We have 14 crystals that contain tin and want the one whose band gap is 0.91 eV, within 0.04 eV. Each candidate gets its own WC calculation in Elk, one after another. The crystal structures were relaxed beforehand with r2SCAN, and these calculations start from those structures. Each candidate's mean atomic mass is already available, as listed here:

```
candidate	structure	mean atomic mass (u)
SnSb	rock salt	120.23
SnO2	rutile	50.24
PtSn2	fluorite	144.17
CsKSn2P2	P3m1	78.56
TiPdSn	half-Heusler	91.00
SnTe	P6_3/mmc	123.16
Sn2SeS3	R-3m	68.76
Ni2AuSn	F-43m	108.27
PdSn	NiAs type	112.56
HfPdSn	half-Heusler	134.54
TiSnO3	cubic perovskite	42.91
ZnSnN2	R-3m	53.03
SnPbO3	P4mm	74.78
AuPdSn8	C222	125.31
```

Earlier results for crystals that contain tin show that a higher mean atomic mass mostly goes with a smaller band gap, and we use that to pick the next candidate.

1. We start with CsKSn2P2, and its band gap comes out as 0.61 eV.
2. The value is too low. The next choice is therefore ZnSnN2, which has a lower mean atomic mass of 53.03 u, and its result is 0.67 eV.
3. Since that is too low, TiSnO3, with a lower mean atomic mass of 42.91 u, is next. Result: 1.02 eV.
4. A straight line through the last two results puts the target at a mean atomic mass of about 46.09 u. Among the candidates left, SnO2 comes nearest with 50.24 u, and it gives 0.91 eV.

That matches the target of 0.91 eV, so this is the crystal the search was after.